Using r2SCAN in VASP 6.6.1, I looked for the biaxial strain in the (010) plane that brings the effective hole mass of TaVO5 (P2_1/m) to 2.67 mₑ, to within 0.03 mₑ. Keep in mind that we can run it at -3, -1.5, 0, +1.5 and +3 %, and at no other setting.

The first run, at -3 %, gave 2.11 mₑ. Next comes 0 %, with a result of 2.42 mₑ. The reason for this choice is that the first run, at an end of the available settings, gave a value that was too low, which leaves only one side open. A linear estimate from the last two runs gives about +2.4 %. The next run was therefore at +3 %, the nearest available setting, with a result of 2.69 mₑ. That meets the target within the tolerance, so there was no need to go further. In all, the search used three runs.